### Finding the biaxial strain in the (0001) plane that gives Al2AsP (P3m1) a chosen bulk modulus

Using Quantum ESPRESSO with PBEsol, runs at several values of the biaxial strain in the (0001) plane are made until the bulk modulus of Al2AsP (P3m1) is within 0.90 GPa of 68.14 GPa. Runs are available only at the following settings: 0, +1.2, +2.4 and +3.6 %.

Starting at 0 %, the calculation gives 79.18 GPa. Since the first value, taken at one end of the available settings, was too high, the remaining candidates all lie on a single side. Next comes +2.4 %, and it gives 67.63 GPa. This result is close enough to the target of 68.14 GPa, and the search stops after two runs.